The question for CaMgC2O6 (R-3) is which strain along [11-20] under uniaxial stress puts its volume per atom at 10.943 Å³, allowing 0.004 Å³ either way. We find out with rev-vdW-DF2 calculations in CP2K 2026.2. Only the settings -0.8, 0, +0.8 and +1.6 % were available for the calculations.

At 0 %, the first calculation gives 10.917 Å³. The value so far is too low. Since stretching a crystal usually gives it more volume, the next setting should lie on the side that corrects this, so we try +0.8 %, which gives 10.943 Å³. With this result inside the tolerance, we can stop the search.